Finding the strain along [100] under uniaxial stress that gives Sc2ZrPbO6 (Pmn2_1) the wanted effective hole mass

The question is simple to state: what strain along [100] under uniaxial stress gives Sc2ZrPbO6 (Pmn2_1) an effective hole mass of 2.210 mₑ, to within 0.020 mₑ? Calculations with PBE in VASP provide the answer. I can only run the calculation at the following settings: 0, +1.5, +3 and +4.5 %.

My first run is at 0 %. The result is 1.954 mₑ. Since I began at an extreme setting and the value was too low, every remaining candidate lies on one side of it. I therefore move to +1.5 % and obtain 2.048 mₑ.

The linear estimate from the last two runs puts the target at about +4.1 %. The nearest setting I can use is +4.5 %, and there I get 2.362 mₑ. A linear estimate based on the last two runs gives about +3.0 %. Since +3 % is the nearest setting available, I run it and find 2.215 mₑ. This is within the tolerance, so the search ends here.